This search looks among 12 crystals that contain titanium for one whose formation energy is −2.21 eV/atom within 0.06 eV/atom, calculating candidates one by one with rVV10 in the unnamed code.

For each candidate, the mean nearest-neighbour distance has already been calculated, and these values are collected in the following table.

```
candidate           mean nearest-neighbour distance (Å)
TiWTe2S2 (P3m1)                                    2.57
Ti2VSe2S4 (P3m1)                                   2.45
ZrTiSe4 (C2/m)                                     2.63
TiCoCl6 (R3)                                       2.38
Zr4Ti4Ag3Au (I4mm)                                 2.87
ZrTiSe2S4 (Pm)                                     2.39
Ti3SeS5 (R3)                                       2.45
Ti2PbBiO6 (R3)                                     2.02
TiAlI6 (R3)                                        2.81
Ti3Te5Se (R3)                                      2.70
TiTaMo2O8 (Pmm2)                                   2.05
TiMo3Se3S5 (P3m1)                                  2.48
```

For crystals that contain titanium, earlier results indicate that the formation energy is mostly higher where the mean nearest-neighbour distance is larger, and the search made use of this.

For the first candidate, Ti2VSe2S4, the calculation gives −1.16 eV/atom. The result is above the target, so Ti2PbBiO6, with a smaller mean nearest-neighbour distance of 2.02 Å, is calculated next and gives −2.34 eV/atom. A straight line through the last two results puts the target at a mean nearest-neighbour distance of about 2.07 Å. Of the remaining candidates, TiTaMo2O8 comes closest (2.05 Å), and it gives −2.23 eV/atom. That places it within the tolerance, and the search concludes after three runs.